Which of 9 crystals that contain carbon has a shear modulus of 95 GPa, within 4 GPa? The shear modulus is calculated with PET-MAD-S 1.6 in UPET 0.3.1, one candidate at a time. For every candidate, the formation energy is already available from previous calculations and is listed below.

| candidate | structure | formation energy (eV/atom) |
|---|---|---|
| TiTa2NbC4 | P2/m | -0.834 |
| ZrSi2C3 | P6_3mc | -0.105 |
| SiC | P6_3mc | -0.341 |
| Ta3Al3C5 | P6_3/mmc | -0.440 |
| LiMgC12 | P6/mmm | 0.018 |
| Ta2W3CN4 | Cm | -0.656 |
| Ge5C3 | P-43m | 0.592 |
| Ti4AlInC2 | P-6m2 | -0.824 |
| GePb5C4 | Imm2 | 1.250 |

Guide for the choice: in earlier results for crystals that contain carbon, the shear modulus was mostly lower where the formation energy was higher.

1. Starting with GePb5C4, the shear modulus comes out at 40 GPa.
2. The result is below the target. We move to a lower formation energy and take Ge5C3 (0.592 eV/atom), which gives 95 GPa.

This crystal is the one sought, and the search ends here.